At which pressure does Ca (fcc) have a volume per atom of 35.34 Å³? A deviation of up to 0.30 Å³ is accepted. The search uses PBE calculations run in Quantum ESPRESSO. Only the settings 0, 1, 2 and 4 GPa are available for runs.

A first run at 0 GPa gives 42.18 Å³.

Status: the value is too high. Known relation: pressure lowers the volume per atom. Next setting: 1 GPa. Result: 39.99 Å³.

A linear estimate from the last two runs gives about 3.1 GPa. The closest setting available is 4 GPa. The run there gives 35.32 Å³.

The target of 35.34 Å³ is met within the tolerance. The search stops here.

Below, the runs are listed in the order in which they were carried out.

```
pressure (GPa)  volume per atom (Å³)
0                              42.18
1                              39.99
4                              35.32
```